Here is how I looked for the strain along [001] under uniaxial stress that brings the volume per atom of SiGe (zinc blende) to 21.709 Å³, within 0.030 Å³. All runs used HSE06 in the unnamed plane-wave code. The setup allows runs at 0, +1.2, +2.4 and +3.6 %, but not at any other setting.

The first run, at 0 %, gave 21.382 Å³. With the current value too low, and given that stretching a crystal usually gives it more volume, the sensible next step was +1.2 %. It produced 21.507 Å³. Going by a straight line through the last two points, about +3.1 % should hit the target. The nearest setting, +3.6 %, gave 21.770 Å³. The results at +1.2 % and +3.6 % bracket the target, so +2.4 % came next. That gave 21.636 Å³. Neither of the adjacent settings +2.4 % and +3.6 % gets within the tolerance, although 21.709 Å³ lies between what they give. The best of them is +3.6 %, with 21.770 Å³. By linear interpolation the target would be reached at about +3.1 %, which is not one of the available settings.